# Which of the crystals that contain nitrogen has the minimum direct gap we are after?

The search is for one of 15 crystals that contain nitrogen with a minimum direct gap of 2.2 eV, give or take 0.2 eV. Each candidate is calculated in turn with HSE06 in the unnamed plane-wave code. These calculations start from structures that had already been relaxed with another method, PBEsol. The table below gives the mean atomic mass, which is known for all candidates:

| candidate | structure | mean atomic mass (u) |
|---|---|---|
| YScAlN3 | P3m1 | 34 |
| Y3Sc4GaN8 | Pmmm | 39 |
| ScInN2 | P4/mmm | 47 |
| MgGePN | P3m1 | 35 |
| Si3N4 | P6_3/m | 20 |
| Al2GaInN4 | P-42m | 37 |
| Si2GeN4 | P2_1/m | 26 |
| GaIn2N3 | Imm2 | 57 |
| HfSi4GeN8 | Pm | 34 |
| Al2BN3 | P3m1 | 18 |
| Au2SeC2SN2 | Pm | 70 |
| InBPN | R3m | 43 |
| ScGa2N3 | Imm2 | 38 |
| Sc5InN6 | C2/m | 35 |
| ZrHfSi4N8 | Pm | 35 |

Past results for crystals that contain nitrogen point the way, since a higher mean atomic mass in these crystals has mostly come with a smaller minimum direct gap. The first candidate is ScGa2N3, with a minimum direct gap of 3.8 eV. The value lies above the target. A crystal with a higher mean atomic mass should help, so GaIn2N3 (57 u) is next, giving 1.1 eV. The linear estimate from the last two results is a mean atomic mass of about 49 u. That makes ScInN2, with 47 u, the nearest remaining match, and it gives 2.1 eV. That settles it: this crystal is the one we were after.